## Search among crystals of space group R3m that contain sulfur for a target density

Which of 12 crystals of space group R3m that contain sulfur has a density of 5.508 g/cm³, within 0.070 g/cm³? I calculated the density with LDA in CP2K, one candidate at a time.

I already had the mean atomic mass for each candidate, as given below.

| candidate | mean atomic mass (u) |
|---|---|
| InSbTe2S | 105 |
| In2GeTe3S | 102 |
| TiSn3Te4S4 | 87 |
| MgMnS2 | 36 |
| Hg5Te4S | 155 |
| ZnGePbS4 | 68 |
| Cd5Te4S | 110 |
| ZnSnPbS4 | 74 |
| Zn2Cd2TeSe2S | 84 |
| Zn5Te4S | 87 |
| MoTeS | 85 |
| ScBi2SbS6 | 78 |

For crystals of space group R3m that contain sulfur, earlier results indicate that a higher mean atomic mass mostly goes with a higher density, and I chose the candidates with this in mind.

My first calculation was for MoTeS. The result is 6.927 g/cm³. That is too high, so I turned next to a crystal with a lower mean atomic mass: ZnGePbS4, whose mean atomic mass is 68 u. It gives 5.096 g/cm³. A straight line through the last two results puts the target at a mean atomic mass of about 72 u. Of the remaining candidates, ZnSnPbS4 comes nearest, at 74 u. It gives 5.137 g/cm³. Since the result is too low, the next candidate has a higher mean atomic mass. I chose Zn2Cd2TeSe2S (84 u), which gives 5.548 g/cm³. This crystal meets the target of 5.508 g/cm³, and I ended the search here.